**A computational search of crystals that contain oxygen for a specified density**

This search targets a density of 5.6 g/cm³, within 0.2 g/cm³, among 9 crystals that contain oxygen. Each candidate is calculated separately with SevenNet-l3i5 in SevenNet.

Known values of mean atomic mass for the candidates are as follows.

| candidate | structure | mean atomic mass (u) |
|---|---|---|
| MgCuO2 | Cm | 30 |
| NbPb2BiO6 | I4/m | 81 |
| GeSnO3 | Amm2 | 48 |
| GeSnO4 | F-43m | 43 |
| Sr2MgReO6 | Fm-3m | 48 |
| LiInO2 | I4_1/amd | 38 |
| ZrPb2O4 | I4/mmm | 81 |
| CsLaNb2O7 | P4/mmm | 52 |
| ZrTiO4 | Cmmm | 34 |

Prior data on crystals that contain oxygen link a higher mean atomic mass with a higher density in most cases. This relation directs the search.

1. The first candidate is GeSnO4, with a density of 2.8 g/cm³.
2. Since the value lies below the target, we choose NbPb2BiO6, a crystal with a higher mean atomic mass (81 u). It returns 8.8 g/cm³.
3. This is too high, so a crystal with a lower mean atomic mass follows: GeSnO3, with 48 u. It gives 5.7 g/cm³.

The search concludes with this crystal, which matches the target.